Matching a target band gap among crystals of space group P1

To find which of 12 crystals of space group P1 came to a band gap of 0.6 eV, within 0.1 eV, candidates were calculated singly in VASP with SCAN. The calculations used structures previously relaxed with r2SCAN.

The candidates are listed below with their known mean atomic mass.

```
candidate       mean atomic mass (u)
Al2In4B2Sb3As5                  79.7
PdPt3Te7Se                     138.7
Al2GaInSbN3                     50.3
Y2Sc4AlGaN8                     35.4
Hf3TiSe8                       101.3
Zr3Si6Ge3N16                    31.6
Ta3NbO10                        56.8
Cd4TeSe2S                       95.9
Al2GaInSbAs3                    73.1
Nb2PtIrW2Mo2                   141.6
ZrHf3O8                         62.9
Al2GaInSbP3                     56.6
```

The search was guided by a trend seen earlier for crystals of space group P1: where the mean atomic mass was higher, the band gap was mostly smaller.

For the first candidate, Cd4TeSe2S, the result was 0.9 eV. A candidate with a higher mean atomic mass was needed because the result was too high. Hf3TiSe8, with 101.3 u, gave 0.5 eV. This crystal matched the target of 0.6 eV, and the search was ended after two runs.